Using PET-MAD-S 1.6 in UPET, candidates from 11 crystals that contain indium are calculated one after another to find a mean nearest-neighbour distance of 2.8665 Å, within 0.0400 Å.

The following table gives the mean atomic mass of each candidate, which is already known.

```
candidate	structure	mean atomic mass (u)
InPt6Sb	P4/mmm	176
GaInCu2Se4	I-42m	78
Al2In3As2P3	Imm2	64
InAuSeS	R3m	106
Al5In2As7	I-4m2	64
AlGaInSb3	I4mm	96
Al3In2As5	C2	69
GaIn6Sb7	R3m	115
Al2InB3N6	P31m	24
ZnIn2SiO6	R-3	42
RbCaInP2	P-4m2	60
```

Earlier results for crystals that contain indium show that those with a higher mean atomic mass mostly have a larger mean nearest-neighbour distance, and this guides the choice. For GaInCu2Se4, the first candidate, the mean nearest-neighbour distance comes out as 2.4422 Å. Too low. Next comes GaIn6Sb7, whose mean atomic mass is higher, at 115 u, and its result is 2.7919 Å. Since the result is below the target, the next candidate has a higher mean atomic mass. The choice is InPt6Sb (176 u), which gives 2.8508 Å. This crystal is the one the search was looking for, found after three runs.